Calculations with PBEsol (CP2K) are used to find the biaxial strain in the (001) plane that brings the mean nearest-neighbour distance of BaTaO3 (cubic perovskite) to 2.1542 Å, within 0.0020 Å. Calculations are available only at the following settings: -3, -2, -1 and 0 %.

An initial run at 0 % gives 2.2011 Å. It is known that stretching a crystal usually moves its atoms apart. As the value so far is too high, the search moves to −1 %, which gives 2.1855 Å. The linear estimate is −3.0 %. The nearest setting, −3 %, is calculated next and gives 2.1546 Å. As this is within tolerance of the target value, no further runs are needed.